The task is to find the share of Ba replaced by Sr that brings the density of Ba3Zr2SnO9 (Cmmm) to 5.5 g/cm³, within 0.1 g/cm³. Each run uses PBE in the unnamed plane-wave code. Runs are possible at 0, 33.3, 66.7 and 100 % only.

The first run, at 66.7 %, gives 5.8 g/cm³.

This is above the target. One run does not show which way to move, so a second run follows at 100 %. It gives 5.5 g/cm³.

This lies within the tolerance, so the search stops here.